In this exercise, the thickness of a film with (110) faces is varied until the mean nearest-neighbour distance of MoC (zinc blende) lies within 0.0020 Å of 1.9707 Å. The mean nearest-neighbour distance is calculated with PBEsol in CP2K 2026.2. Keep in mind that calculations are possible at 4.9, 8.2, 11.5 and 14.8 Å only.

The search begins at 11.5 Å, which gives 1.9914 Å. With the result above the target and only one run done, the direction is unclear. A run at 14.8 Å gives 1.9985 Å.

The last step went the wrong way, so the next run is at 8.2 Å, on the other side. It gives 1.9694 Å. That is close enough to 1.9707 Å to lie within the tolerance, so the search stops after three runs.